**ZnCu2PbSe4 (I-4): adjusting pressure to reach a wanted minimum optical phonon frequency**

For ZnCu2PbSe4 (I-4), we look for the pressure that brings the minimum optical phonon frequency to 43 cm⁻¹, allowing a tolerance of 1 cm⁻¹. Each run is a calculation with PBEsol in the unnamed plane-wave code. We should keep in mind that runs can only be made at the following settings: 0, 2, 4 and 6 GPa.

We begin at 4 GPa and obtain 48 cm⁻¹.

The result lies above the target, and one run alone does not tell us the direction. At 0 GPa we get 56 cm⁻¹.

The straight line through the two most recent results crosses the target close to 6.5 GPa. So we run at 6 GPa, the nearest setting, and get 44 cm⁻¹.

With this the target of 43 cm⁻¹ is reached within the tolerance, and the search ends after three runs.